Among 10 crystals that contain nickel, one with a density of states near the Fermi level of 1.31 states/eV per atom, within 0.04 states/eV per atom, is sought. Each candidate gets its own PBE calculation in FLEUR MaX-R8.1. Before these runs, all structures were relaxed using PBEsol. Candidates with their known mean atomic mass:

```
candidate,structure,mean atomic mass (u)
CoNiSi2,Pmn2_1,43.4
TiAlCoNi,Pmmm,48.1
TaNi3,Pmmn,89.3
Ni2CuIr3,P3m1,126.3
LuNiPtSi2,I4mm,97.0
Ni2PdPt,I-4m2,104.7
Co2NiPt,Pmmm,92.9
Co2Ni3Pt3,Pmmm,109.9
Mg2Ni3B,R-3m,39.2
AlGaNi2,Heusler,53.5
```

Earlier results for crystals that contain nickel show that those with a higher mean atomic mass mostly have a higher density of states near the Fermi level. This guides the choice.

The search begins with Co2NiPt, whose density of states near the Fermi level is 1.07 states/eV per atom.

To raise the result, the next crystal has a higher mean atomic mass: Co2Ni3Pt3, at 109.9 u. Its calculation gives 1.34 states/eV per atom.

That matches the target of 1.31 states/eV per atom within the tolerance. Search done after two runs.